Dependence of the lattice parameter c of ScAlGa2O6 (P4/mmm) on the pressure

At what pressure does the lattice parameter c of ScAlGa2O6 (P4/mmm) come to 7.685 Å, within 0.008 Å? To find out, calculations were run with MACE-MPA-0 in MACE 0.3.16. Calculations are available only at the settings 0, 3, 6 and 9 GPa.

Starting at 0 GPa, the calculation produces 7.751 Å.

It is established that pressure usually shortens the lattice parameters. Since the value so far is too high, the search moved to 3 GPa, where the calculation gave 7.689 Å.

The result falls within the tolerance, which ends the search after two runs.